**Selection of crystals of space group P6/mmm by density**

Among 11 crystals of space group P6/mmm, a crystal with a density of 18.20 g/cm³ within 0.60 g/cm³ is sought. The density is obtained for one candidate after another from r2SCAN calculations in VASP.

Known values of the mean atomic mass for the candidates are as follows.

| candidate | mean atomic mass (u) |
|---|---|
| Ir | 192 |
| Ru | 101 |
| Nb | 93 |
| Ge | 73 |
| AlNi2 | 48 |
| Ca2F | 33 |
| Y | 89 |
| Au | 197 |
| Rb2Ag | 93 |
| Cr | 52 |
| Ni3WB2 | 64 |

The selection relies on a trend seen in earlier results for crystals of space group P6/mmm: those with a higher mean atomic mass mostly have a higher density.

The first candidate is Y, whose density comes out as 4.46 g/cm³. The result lies below the target, so Au is taken next because of its higher mean atomic mass of 197 u. It gives 18.22 g/cm³. This is the crystal that was sought, and the search ends.